Adjusting strain along [010] under uniaxial stress in HfTi3O8 (Cmmm) until the density matches the target

Target for HfTi3O8 (Cmmm): a density of 5.67 g/cm³, within 0.01 g/cm³. I change the strain along [010] under uniaxial stress and calculate each setting with PBEsol in GPAW 26.7.0. I can only run the calculations at -1.5, -0.75, 0, +0.75 and +1.5 %.

Starting at 0 %, I get 5.70 g/cm³.

The current value is too high, and stretching a crystal usually lowers its density. That points me to +1.5 %, which came out at 5.64 g/cm³.

The last two runs, joined by a straight line, point to about +0.75 %. The closest I can take is +0.75 %, which gives 5.67 g/cm³.

Close enough to 5.67 g/cm³. Search done.